Using optB88-vdW in VASP, we calculate the Fermi velocity of 9 crystals of the NiAs type one after the other until one reaches 9.4 ×10⁵ m/s within 0.3 ×10⁵ m/s. The geometries rest on PBE, with which we relax each crystal before the calculations reported here. Each candidate comes with a known mean atomic mass, listed here.

| candidate | mean atomic mass (u) |
|---|---|
| CrP | 41.5 |
| CrSb | 86.9 |
| PtSn | 156.9 |
| SiSn | 73.4 |
| CrAs | 63.5 |
| RhSn | 110.8 |
| CuSn | 91.1 |
| AuSn | 157.8 |
| CoSn | 88.8 |

For crystals of the NiAs type, previous results indicate that mean atomic mass and Fermi velocity mostly rise together, so that a higher mean atomic mass points to a higher Fermi velocity. This serves as a guide in the search.

We begin with CrP, which gives 3.4 ×10⁵ m/s.

Since the result falls short of the target, the next candidate has a higher mean atomic mass. We take RhSn (110.8 u) and find 8.0 ×10⁵ m/s.

The value lies below the target. We therefore choose PtSn, with a higher mean atomic mass of 156.9 u, and obtain 9.3 ×10⁵ m/s.

The result meets the target of 9.4 ×10⁵ m/s, so this crystal is the one sought.